For K2WO4 (C2/m), we seek the biaxial strain in the (001) plane that yields a volume per atom of 18.210 Å³ to within 0.030 Å³, by means of PBEsol calculations in SIESTA. The search is restricted to the discrete settings -0.8, 0, +0.8 and +1.6 %.

Starting at 0 %, we obtain 17.792 Å³. The result to date is too low. It is established that stretching a crystal usually gives it more volume, so the search continues with +1.6 %, for which a value of 18.218 Å³ is obtained. This value meets the target within the tolerance, and no further calculations are required.